# Finding a crystal with a set maximum zone-centre phonon frequency without LO shift among crystals of space group Cmmm

We searched 10 crystals of space group Cmmm for one with a maximum zone-centre phonon frequency without LO shift of 279.68 cm⁻¹ (within 20.00 cm⁻¹). Candidates were calculated one after another with PET-OMat-S in UPET. We used the known mean atomic mass of the candidates, listed here.

| candidate | mean atomic mass (u) |
|---|---|
| Fe2CoNi | 57.33 |
| Fe5Co4Ni | 57.36 |
| CuRu | 82.31 |
| Al6CoRh5 | 61.28 |
| TiMnO4 | 27.80 |
| Al6Co2NiRu3 | 53.47 |
| MnPtO4 | 52.34 |
| V8N5 | 36.74 |
| YOs2ReSi2 | 118.62 |
| VCoO4 | 28.98 |

Earlier results for crystals of space group Cmmm showed that those with a higher mean atomic mass mostly have a lower maximum zone-centre phonon frequency without LO shift. This guided the choice of candidates.

First calculated was VCoO4, with a maximum zone-centre phonon frequency without LO shift of 684.40 cm⁻¹. This was too high, so a crystal with a higher mean atomic mass came next: CuRu, whose mean atomic mass is 82.31 u. It gave 241.82 cm⁻¹. The result fell short of the target, so we went to Fe5Co4Ni, whose mean atomic mass of 57.36 u is lower. It gave 285.23 cm⁻¹. So this was the crystal in question, found after three runs.